Which of 10 crystals that contain indium has a band gap of 0.60 eV, within 0.08 eV? I calculate the band gap one candidate at a time with TASK in VASP. Structures had been relaxed with r2SCAN prior to these runs. The table shows the mean atomic mass, which is known for all candidates.

| candidate | mean atomic mass (u) |
|---|---|
| AlGa2InAs4 (P3m1) | 73 |
| Sc2Al2InN5 (C2/m) | 33 |
| HfInN2 (P4/nmm) | 80 |
| AlGa2In2As5 (I-4m2) | 77 |
| In4AsP3 (R3m) | 78 |
| Sc2In2BN5 (R3m) | 40 |
| Al2InBiP2 (Cm) | 73 |
| InGaZnO4 (Imma) | 45 |
| In2BAsP2 (Cm) | 63 |
| AlIn2AsP2 (P3m1) | 66 |

For crystals that contain indium, earlier results show mean atomic mass and band gap mostly moving in opposite directions: a higher mean atomic mass usually means a smaller band gap. I pick candidates accordingly. I start with Sc2In2BN5, which gives 1.72 eV. The result is above the target. Next is In2BAsP2, whose mean atomic mass is higher at 63 u. It gives 0.59 eV. This is the crystal I was looking for, so the search ends here.